## Searching over the pressure for a target mean nearest-neighbour distance in NbN (rock salt)

For NbN (rock salt), which pressure gives a mean nearest-neighbour distance of 2.187 Å, to within 0.001 Å? Calculations with PET-OMAD-S, run in UPET, will tell us. Calculations are possible at 0, 1.5, 3 and 4.5 GPa, but not at any setting in between.

A first run at 0 GPa yields 2.190 Å. The value so far is too high. Since pressure usually brings the atoms closer together, the next setting should be 1.5 GPa, which gives 2.187 Å. This is within the tolerance, so the search stops here.